We ask at which share of Mn replaced by Fe the volume per atom of LiMnAsO4 (Pnma) reaches 11.55 Å³, within 0.02 Å³, and answer with r2SCAN calculations in the unnamed code. Runs are available at 0, 25, 50, 75 and 100 % and at no other setting.

The first run, at 100 %, gives 11.10 Å³. The opening run at the edge of the range returns a value below the target. That leaves settings on one side only, and 75 % comes next, with a result of 11.21 Å³. Since the last step goes the right way but stops short, we move on to 50 % and get 11.32 Å³. The last step goes the right way but not far enough, so we continue to 25 %. It gives 11.43 Å³. The change points the right way but falls short. We go on to 0 % and obtain 11.55 Å³. With this the search reaches 11.55 Å³ within the tolerance and stops.